# Finding the pressure that gives BaHfAl2O6 (R32) the right lattice parameter a

The question is which pressure gives BaHfAl2O6 (R32) a lattice parameter a of 5.372 Å, within a tolerance of 0.005 Å. Each step is a calculation with MACE-MPA-0, carried out in MACE. Runs are available at 0, 3, 6 and 12 GPa and at no other settings.

Starting at 12 GPa, the calculation returns 5.300 Å. So far the result is too low. Physics offers a guide here: pressure usually shortens the lattice parameters. Following that hint, the next run uses 3 GPa and yields 5.372 Å. That is within the tolerance, so the search ends there, after two runs.